Which of the crystals that contain magnesium has the band gap we want?

The question is which of 11 crystals that contain magnesium has a band gap of 3.352 eV, to within 0.100 eV. To answer it, we calculate the band gap candidate by candidate, using r2SCAN+rVV10 in the unnamed code. Keep in mind that the structures were first relaxed with PBEsol, and only then were the values calculated with another method.

Before we start, the table shows the known mean atomic mass of every candidate.

```
candidate	structure	mean atomic mass (u)
Mg2CoIr5B2	P4/mbm	109.03
Mg2Pd3O8	P6_3mc	38.14
Li2Mg2BiAs	Pmm2	57.73
Mg4Cd4Te3SeS4	Imm2	71.05
CaMgO2	Pmn2_1	24.10
MgZnO2	Pmn2_1	30.42
MgTiGeO5	Amm2	28.10
Mg4Cd4TeSe3S4	Imm2	64.98
MgTi2Se2S2	C2/m	48.87
MgNi3C	Pm-3m	42.48
LiMgAs	P4/nmm	35.39
```

Earlier results tell us something useful about crystals that contain magnesium: when the mean atomic mass is higher, the band gap is mostly smaller. This guides which candidate we pick. The first candidate is Li2Mg2BiAs, which gives 0.000 eV. Too low. So we look for a lower mean atomic mass and choose CaMgO2, at 24.10 u. Its result is 3.566 eV. The linear estimate from the last two results is a mean atomic mass of about 26.12 u. Among those left, MgTiGeO5 is nearest at 28.10 u, and its result is 3.206 eV. Here the search comes to an end without a hit. To see why, look at the range: based on what we have computed and the rule behind the search, the mean atomic mass should sit between 24.10 u and 28.10 u. Every candidate still left lies outside it. Of the crystals we did compute, MgTiGeO5 came closest, with 3.206 eV.